Matching a prescribed band gap within a set of crystals that contain lithium

We seek, among 14 crystals that contain lithium, a crystal whose band gap equals 1.39 eV to within 0.20 eV. Each candidate is computed in turn with PBE in Quantum ESPRESSO. The table below lists the formation energy of each candidate, known from earlier calculations.

```json
[
  {"candidate": "Li2VCo3O8 (R-3m)", "formation energy (eV/atom)": -1.62},
  {"candidate": "LiCuSn2 (P-3m1)", "formation energy (eV/atom)": -0.13},
  {"candidate": "Li2ZnO2 (P2_1/c)", "formation energy (eV/atom)": -1.60},
  {"candidate": "LiPd (CsCl type)", "formation energy (eV/atom)": -0.42},
  {"candidate": "LiLaTi2O6 (P4/mmm)", "formation energy (eV/atom)": -2.99},
  {"candidate": "LiZnP (half-Heusler)", "formation energy (eV/atom)": -0.57},
  {"candidate": "Li4GeO4 (Cmcm)", "formation energy (eV/atom)": -1.98},
  {"candidate": "Li6Br3N (I4/m)", "formation energy (eV/atom)": -1.13},
  {"candidate": "NaLiNb2S6 (R32)", "formation energy (eV/atom)": -0.89},
  {"candidate": "NaLiNb2O4 (P-3m1)", "formation energy (eV/atom)": -2.30},
  {"candidate": "LiCu3Si2 (P-3m1)", "formation energy (eV/atom)": 0.14},
  {"candidate": "RbLiSO4 (P6_3)", "formation energy (eV/atom)": -1.90},
  {"candidate": "LiAlO2 (R3m)", "formation energy (eV/atom)": -2.61},
  {"candidate": "CsLiCdF4 (P4/mmm)", "formation energy (eV/atom)": -2.33}
]
```

Earlier results for crystals that contain lithium indicate that those with a higher formation energy mostly have a smaller band gap, which is used to guide the search.

The first candidate, Li2ZnO2, gives a band gap of 2.36 eV.

Next is Li6Br3N, whose formation energy of -1.13 eV/atom is higher. Its result is 2.22 eV.

Since the value is too high, LiZnP is tried next, having a higher formation energy of -0.57 eV/atom. It yields 1.34 eV.

This crystal is the one sought, and the search ends after three runs.